I looked for a crystal among 12 crystals that contain aluminium with an elastic constant C44 of 73 GPa, give or take 3 GPa. Each candidate was calculated in turn with SevenNet-0 in SevenNet 0.13.0. The table below gives the formation energy of each candidate, taken from earlier calculations.

```
candidate	structure	formation energy (eV/atom)
Al2GaBSb4	P3m1	0.09
AlCo3Cu4	P3m1	0.03
Al3CoCu	P3m1	-0.42
Al5Ni3CuIr	P4mm	-0.65
LaLuAl2O6	P4/mmm	-3.25
Y2Al8Co	P4/mmm	-0.47
AlAuSe2	P6_3/mmc	-0.56
Y3AlN4	R-3m	-1.47
ZrNb2Mn8Al	P3m1	-0.19
TiAlCoIr	P4mm	-0.77
NbAlCo2	P4/mmm	-0.38
Al3SbAs2	P3m1	-0.37
```

Earlier results for crystals that contain aluminium show that those with a higher formation energy mostly have a lower elastic constant C44. I used this to guide the choice. I started with AlCo3Cu4, which gives 32 GPa. Below the target, so I went to a lower formation energy. TiAlCoIr (−0.77 eV/atom) gives 72 GPa. This is the crystal I was looking for, so the search ends here.